### Searching crystals that contain oxygen for a target band gap

The aim is to find, among 11 crystals that contain oxygen, a crystal whose band gap is 4.7 eV within 0.2 eV. Each candidate is calculated in turn with HSE06+D3(BJ) in VASP. The crystal structures were relaxed beforehand with PBEsol.

Known for all candidates is the mean atomic mass, listed here:

| candidate | mean atomic mass (u) |
|---|---|
| Cs3Rb5O4 (R3m) | 74.17 |
| GeO2 (Pbcn) | 34.88 |
| CuBiO2 (Pnma) | 76.13 |
| GeO2 (P6_222) | 34.88 |
| KBe2BO3F2 (R-3c) | 17.10 |
| Na3AuO (Pm-3m) | 56.39 |
| MgZnAl4O8 (F-43m) | 23.26 |
| SiO2 (P6_3/mmc) | 20.03 |
| RbCuO (I4/mmm) | 55.00 |
| GaInCu2O4 (P2/m) | 46.95 |
| Ga2O3 (R-3c) | 37.49 |

Earlier results for crystals that contain oxygen show that those with a higher mean atomic mass mostly have a smaller band gap, and this guides the choice.

The first candidate is SiO2, and its band gap comes out as 7.1 eV.

The result is too high. Next is Ga2O3, whose mean atomic mass is higher at 37.49 u, and it gives 4.6 eV.

This crystal is the one that was looked for, so the search ends here.